## Share of Cu replaced by Ag as a route to a target density in Cu2HgSnTe4 (Fmm2)

Calculations with PET-MAD-S 1.6 in UPET 0.3.1 serve to find the share of Cu replaced by Ag that brings the density of Cu2HgSnTe4 (Fmm2) to 6.53 g/cm³, to within 0.01 g/cm³. Calculations are available only at 0, 25, 50, 75 and 100 %, so the answer must be chosen from these settings.

The first run, at 100 %, gives 6.36 g/cm³. The opening run, at the outermost setting, returned a value that is too low. The remaining candidates all lie on one side of it, so 75 % follows, with a result of 6.42 g/cm³. A straight line through the two latest results gives about 29 % for the target. The nearest available setting, 25 %, yields 6.50 g/cm³. A straight line through the last two runs reaches the target near 6 %. The nearest available setting, 0 %, gives 6.53 g/cm³. The target of 6.53 g/cm³ is thereby reached within the tolerance, after four runs in total.